# Finding the strain along [1-100] under uniaxial stress at which WMoSeS3 (P3m1) reaches a wanted band gap

We look for the strain along [1-100] under uniaxial stress at which WMoSeS3 (P3m1) has a band gap of 0.748 eV (to within 0.006 eV), using GFN1-xTB in tblite. Runs can be performed at -3, -1.5, 0, +1.5 and +3 %, but not at any intermediate setting.

Our first run is at 0 % and gives 0.651 eV. The result falls short of the target, and with one point the direction is unclear. At +1.5 % we obtain 0.535 eV. The last two runs suggest, on a straight line, a setting of about -1.3 %. We use -1.5 % and get 0.733 eV. We moved in the right direction but fell short, and try -3 % next. It gives 0.748 eV. This is within the tolerance, so the search ends here after four runs.